For NiPd2RuGe2 (P-6m2), find the pressure that gives a mean nearest-neighbour distance of 2.509 Å, to within 0.002 Å. You compute each setting with PET-OMat-S in UPET. You can run the calculation only at 0, 2.5, 5 and 7.5 GPa.

The first run, at 0 GPa, gives 2.520 Å. The current value is too high. From physics we know that pressure usually brings the atoms closer together, so 2.5 GPa is the sensible next choice. It yields 2.509 Å. With this result the search is complete.